# Candidates among crystals that contain silver for a specified band gap

Question: which of 9 crystals that contain silver reaches a band gap of 0.88 eV, within 0.07 eV? I compute candidates one by one using LDA in GPAW. I used structures that had already been relaxed with HSE06.

Known values of the mean atomic mass for the candidates:

```
candidate	mean atomic mass (u)
Ag2MoO4 (spinel)	54
CdAg2SnTe3S (P1)	108
YAgO2 (P6_3/mmc)	57
AlGaAg2O4 (P-3m1)	47
GaCd2AgS4 (I-42m)	66
In2Ag2TeSe3 (C2)	101
AgInTe2 (I-42d)	119
AlGaAg2O4 (P-6m2)	47
Zn2AlAgSe4 (I-42m)	73
```

I rely on a trend from earlier results for crystals that contain silver: those whose mean atomic mass is higher mostly have a band gap that is smaller.

The first candidate is YAgO2, and its band gap comes out as 2.48 eV. Too high. I pick In2Ag2TeSe3, with a higher mean atomic mass of 101 u, and get 0.00 eV. Too low. I pick Zn2AlAgSe4, with a lower mean atomic mass of 73 u, and get 0.86 eV. It matches the target of 0.88 eV, and I stop after three runs.